Target: a strain normal to the plane of -0.65 %, within 0.10 %, for GaInCu2O4 (P-3m1). Setting varied: biaxial strain in the (0001) plane. Method: PBE+D4 in VASP 6.6.1. No setting other than -2.4, -1.2, +1.2 and +2.4 % can be run.

Starting at -1.2 %, the value is 0.61 %.

The value so far is too high. Since a crystal that is stretched in a plane usually gets thinner across it, the next run uses +1.2 %, which gives -0.62 %.

The result lies close enough to -0.65 %, within the tolerance, and the search is complete.